## Tuning the band gap of Zn2Cd3Se2S3 (Cm): a search over share of Se replaced by Te

To find the share of Se replaced by Te giving Zn2Cd3Se2S3 (Cm) a band gap of 2.02 eV (tolerance 0.03 eV), a series of HSEsol calculations was carried out in VASP. Before these calculations, the structures had been relaxed using PBEsol. Calculations are available only at 0, 25, 50, 75 and 100 %.

The first run, at 25 %, gives 1.93 eV. The value is below the target. One run alone does not indicate the direction, so a second is made at 75 %, giving 1.69 eV. On a linear estimate from the two latest runs, the target lies near 6 %. The nearest setting is 0 %, giving 2.02 eV. As this is within the tolerance around the target, the search ends.